Point defects in crystals that contain hafnium: screening by change in volume per atom

Among 12 point defects in crystals that contain hafnium, one with a change in volume per atom of -2.0 % within 0.1 % is sought. PBE+D3(BJ) calculations in GPAW 26.7.0 treat one candidate at a time. Earlier calculations give the distance to the site's neighbours of each candidate, listed below.

```
candidate  crystal structure                      defect  mean distance to neighbours (Å)
Hf4Te5Se3               P3m1   I-doped, cell of 36 atoms                             2.97
ZrHfTe3Se               P3m1  Br-doped, cell of 36 atoms                             2.80
Hf2Se3S                P-3m1  Bi-doped, cell of 36 atoms                             3.01
Hf2P3I3                   Pm                    8.33% Se                             2.92
ZrHf3SeS7                 Cm   V-doped, cell of 24 atoms                             2.43
Zr2HfSe6               P-3m1                      25% Nb                             2.64
HfSiTe                P4/nmm  Br-doped, cell of 24 atoms                             2.85
HfSeS                   P2/m   P-doped, cell of 24 atoms                             2.54
ZrHfSnSe6               P3m1  Sb-doped, cell of 36 atoms                             2.94
HfSnSe2S2               P3m1  Zr-doped, cell of 24 atoms                             2.64
Hf3Se2S4               P-3m1                      25% As                             2.79
Hf2TeSe2S               P3m1                      25% Cl                             2.68
```

Within point defects in crystals that contain hafnium, earlier data link a larger distance to the site's neighbours with a larger change in volume per atom in most cases. This guides the choice, and the rule is not applied beyond point defects in crystals that contain hafnium.

Starting with Br-doped HfSiTe, the calculated change in volume per atom is 1.4 %.

Above target, so a smaller distance to the site's neighbours is needed. V-doped ZrHf3SeS7, at 2.43 Å, gives -3.0 %.

Drawing a straight line through the last two results gives a distance to the site's neighbours near 2.53 Å. P-doped HfSeS, with 2.54 Å, is the closest left and gives -2.0 %.

The search stops here, since this crystal meets the target. Total: three runs.